The longitudinal speed of sound of crystals of space group I4mm that contain sulfur and the search for a match

There are 9 crystals of space group I4mm that contain sulfur to choose from. We want one with a longitudinal speed of sound of 4.855 km/s, give or take 0.050 km/s. Each candidate is calculated in turn with PBEsol in VASP 6.6.1. One property is known from the start: the mean atomic mass. The table lists it for every candidate.

| candidate | mean atomic mass (u) |
|---|---|
| K4Li4SeS3 | 30 |
| Zr3HfSi4S4 | 58 |
| Cd2SnSe2S | 89 |
| K4Li4Te3S | 50 |
| K4Li4Se3S | 38 |
| K4Li4TeS3 | 34 |
| Na4Ag4Te2SeS | 74 |
| Ba2Ca2BiSbS | 103 |
| SnPb2Se2S | 121 |

For crystals of space group I4mm that contain sulfur, earlier results point one way. When the mean atomic mass is higher, the longitudinal speed of sound is mostly lower. That helps decide which candidate to try.

For Na4Ag4Te2SeS, the first candidate, the longitudinal speed of sound is 3.285 km/s. That falls short. Next is K4Li4SeS3, whose mean atomic mass is lower at 30 u. The calculation yields 4.834 km/s. So the search has found its crystal. It took two runs.